**ZrHfSe2S2 (single layer): share of Se replaced by Te required for a given mean nearest-neighbour distance**

Calculations with PBE in CP2K were used to find at which share of Se replaced by Te the mean nearest-neighbour distance of ZrHfSe2S2 (single layer) came to 2.631 Å, within 0.003 Å. The available settings were limited to 0, 25, 50, 75 and 100 %, and no runs were made at other values.

At 25 %, the starting point, the result was 2.609 Å.

The value lay below the target. Since a single run gave no direction, a second was made at 75 %, giving 2.645 Å.

From the last two runs, a linear estimate placed the target at roughly 56 %. The nearest setting available was 50 %, which gave 2.631 Å.

The result at 50 %, 2.631 Å, met the target of 2.631 Å, which ended the search after three runs.

A record of all runs, kept in the order in which they were made, follows.

\begin{tabular}{lr}
\hline
share replaced (\%) & mean nearest-neighbour distance (Å) \\
\hline
25 & 2.609 \\
75 & 2.645 \\
50 & 2.631 \\
\hline
\end{tabular}